The search covers 13 crystals of space group Immm that contain nitrogen, with the goal of a maximum zone-centre phonon frequency without LO shift of 705.85 cm⁻¹ to within 7.00 cm⁻¹. Candidates are calculated one by one with PET-OMat-S as implemented in UPET 0.3.1. The table lists each candidate together with its mean atomic mass, which is already known.

| candidate | mean atomic mass (u) |
|---|---|
| Cr3CN2 | 32.7 |
| ScIn2N3 | 52.8 |
| Hf2MoN3 | 82.5 |
| Hf3Ti2N5 | 70.1 |
| Hf3V2N5 | 70.7 |
| Ti3CN2 | 30.6 |
| Zr2NbCN2 | 52.6 |
| Sc3Al2N5 | 25.9 |
| Ti3Mo2N5 | 40.6 |
| Ti2CrN3 | 31.6 |
| NbCr4N5 | 37.1 |
| Zr3Ti4N7 | 40.2 |
| Sc2BN3 | 23.8 |

For crystals of space group Immm that contain nitrogen, earlier results show a general trend: where the mean atomic mass is higher, the maximum zone-centre phonon frequency without LO shift is mostly lower. This trend guides the choice.

For the first candidate, Hf3Ti2N5, the calculated maximum zone-centre phonon frequency without LO shift is 551.26 cm⁻¹.

Since the result is below the target, a crystal with a lower mean atomic mass is chosen next. This is Sc2BN3, whose mean atomic mass is 23.8 u, and its result is 704.77 cm⁻¹.

This is close enough to the target of 705.85 cm⁻¹, and the search among the crystals ends here.